## Worked example: finding the share of Te replaced by Se at which HfTeS (single layer) reaches a chosen band gap

Let us find the share of Te replaced by Se at which HfTeS (single layer) reaches a band gap of 1.11 eV, to within 0.05 eV. We try settings one at a time, calculating each with VASP 6.6.1 at the HSE06 level. The structures used here were relaxed beforehand with r2SCAN. For this exercise, a calculation can be done at 0, 25, 50, 75 and 100 %, but not in between or beyond these values.

As a starting point we take 0 %, which gives 0.59 eV.
We began at one end of the range and got a value below the target. The search can only continue in one direction now. Trying 25 % gives 0.75 eV.
Drawing a straight line through the last two points, we expect the target near 81 %. We run the closest setting, 75 %, and get 1.26 eV.
A straight line through the last two runs reaches the target at about 60 %. The nearest available setting is 50 %, and it gives 1.13 eV.
That is within the tolerance of the target, so no further runs are needed.